Among 13 crystals that contain tantalum, we look for one with a bulk modulus of 189 GPa, within 9 GPa. Each candidate is calculated in turn, using PET-OMAD-S in UPET.

The volume per atom of each candidate is known from earlier calculations and is listed below.

```
candidate   structure  volume per atom (Å³)
TaNb2WC4          R3m                10.818
LiTa2AgTe6       C2/m                24.808
Ta2Nb4C3         C2/m                13.753
TaSiC2            R3m                12.198
Ta3NbCN3           Cm                13.137
TaNbSe3            Pm                19.515
ZrHfTa2W2        Pmma                18.773
TiTaNb2Al8         Cm                15.777
ZrTiTa2W2        Pmna                17.577
TiTaC2           R-3m                10.419
Ta2NbB6          R-3m                 9.056
TaTe4          P4/mcc                28.844
BaTaTe3      P6_3/mmc                30.644
```

For crystals that contain tantalum, previous results suggest that the bulk modulus is mostly lower where the volume per atom is larger. The choice is guided by this.

For the first candidate, Ta3NbCN3, the calculation gives 244 GPa. Too high. The next candidate, ZrHfTa2W2, has a larger volume per atom (18.773 Å³) and gives 174 GPa. A straight line through the last two results puts the target at a volume per atom of about 17.565 Å³. Of the candidates left, ZrTiTa2W2 comes nearest (17.577 Å³), and it gives 184 GPa. This is the crystal we were looking for, and the search ends here.